The question here is which of 16 crystals of space group P-3m1 that contain sulfur has a mean nearest-neighbour distance of 2.4818 Å, within 0.0200 Å. The mean nearest-neighbour distance is calculated one candidate at a time with PBEsol in GPAW. For all candidates, the mean atomic mass is known in advance. The values are as follows.

```
candidate  mean atomic mass (u)
BaLi2S2                      43
NiGeS2                       49
Ba2TiNbS6                    61
CoNiS2                       45
Ge3SeS2                      60
Be2PbS3                      54
Ba2VSiS6                     55
LiTiS2                       30
Ba2TiVS6                     57
Ba2HfVS6                     70
BaCa2S3                      52
CaAg2S2                      64
CdPb2SeS2                   112
BaAg2S2                      83
Ba3P2S8                      56
Zr2HfS6                      61
```

In earlier results for crystals of space group P-3m1 that contain sulfur, crystals with a higher mean atomic mass were mostly found to have a larger mean nearest-neighbour distance. This is taken into account when selecting the next candidate. We start with Ge3SeS2, which gives 2.6906 Å. This is too high, so a crystal with a lower mean atomic mass is next: BaLi2S2, whose mean atomic mass is 43 u. It gives 2.5732 Å. From a linear estimate through the last two results, the target lies near a mean atomic mass of 30 u. The closest remaining candidate is LiTiS2, at 30 u, which gives 2.4692 Å. It matches the target of 2.4818 Å within the tolerance, and the search stops after three runs.